Target: a density of 4.18 g/cm³ for ZrTiO4 (Cm), within 0.01 g/cm³. The biaxial strain in the (010) plane is varied in PBEsol runs with Quantum ESPRESSO. We can run at -2.4, -1.2, 0, +1.2 and +2.4 % only.

The first run, at -2.4 %, gives 4.37 g/cm³. The current result is too high. This points to 0 %, because stretching a crystal usually lowers its density, and the run at 0 % gives 4.24 g/cm³.

The linear estimate from the last two runs is about +1.1 %, so the next run is at +1.2 %, the nearest setting: 4.18 g/cm³. The target, 4.18 g/cm³, is reached within tolerance, so the search ends here after three runs.